MoSeS (Cm): setting the band gap by changing the biaxial strain in the (100) plane

At which biaxial strain in the (100) plane does the band gap of MoSeS (Cm) reach 0.547 eV, within 0.007 eV? Calculations with PBE+D3(BJ) in VASP answer this. Only the values 0, +0.5, +1 and +1.5 % can be sampled in the calculations.

The search begins at 0 %, which gives 0.685 eV. Run one used the outermost setting, and the value came out too high. The remaining settings are all on one side. The search moved to +0.5 %. This run gave 0.660 eV. The direction was right, but the step was too small. A run further on, at +1 %, gives 0.622 eV. The value moved toward the target but did not reach it. The next run goes further, to +1.5 %. It gives 0.551 eV. This result lies close enough to the target of 0.547 eV. The search stops after four runs.